**Matching a required Debye temperature within crystals of space group Amm2**

Among 9 crystals of space group Amm2, one with a Debye temperature of 147.87 K (tolerance 10.00 K) is sought. The Debye temperature is calculated candidate by candidate using MACE-MPA-0 in MACE 0.3.16. The candidates and their mean nearest-neighbour distance, taken from earlier calculations, are shown below.

| candidate | mean nearest-neighbour distance (Å) |
|---|---|
| TaCr2CN2 | 2.076 |
| TaW2CN2 | 2.182 |
| BaSrRu2O6 | 2.151 |
| Ni2Pd4Ge3 | 2.449 |
| TaMo2CN2 | 2.184 |
| Ag3Ru3Mo2 | 2.636 |
| TiNi5Si2B | 2.220 |
| Ag8SbAs3 | 2.803 |
| Ta2Mo2Si5Ge3 | 2.655 |

In earlier results for crystals of space group Amm2, those with a larger mean nearest-neighbour distance have mostly had a lower Debye temperature. This trend, which holds for crystals of space group Amm2, is used to guide the choice. Ni2Pd4Ge3 is tried first and gives 233.43 K. The value is above the target. The next candidate has a larger mean nearest-neighbour distance: Ag3Ru3Mo2, at 2.636 Å, which gives 280.23 K. For Ag3Ru3Mo2 the result moves away from the target, which shows that the mean nearest-neighbour distance does not decide everything. As the result is too high, the search moves to a larger mean nearest-neighbour distance, choosing Ag8SbAs3 (2.803 Å). This gives 146.49 K. This crystal is therefore the one that was looked for, and no further candidates need checking.